For KCl (rock salt), we look for the share of Cl replaced by I at which the transverse speed of sound equals 1.36 km/s to within 0.04 km/s. Each run uses PBEsol in VASP. The setting can take the values 0, 25, 50, 75 and 100 %, and runs at intermediate settings are not possible.

The search begins at 25 %, which gives 1.89 km/s.

Too high, but a single run does not tell us the direction. At 50 % the result is 1.66 km/s.

A straight line through the last two runs reaches the target at about 83 %. The nearest available setting is 75 %, which gives 1.51 km/s.

A linear estimate from the last two runs puts the target near 100 %. We run at 100 %, the closest available setting, and obtain 1.38 km/s.

The result is close enough to 1.36 km/s, and no further runs are needed.